We determine, with PBEsol in VASP, the strain along [010] under uniaxial stress at which Ga2AsP (Pmn2_1) attains a band gap of 0.985 eV to within 0.008 eV. The accessible settings are restricted to 0, +0.8, +1.6 and +2.4 %.

The first run, at +2.4 %, gives 0.884 eV. Since the first run used an end setting and fell short, the remaining candidates lie on one side only. The next run, at +0.8 %, gives 0.990 eV. This meets the target of 0.985 eV within tolerance, ending the search after two runs.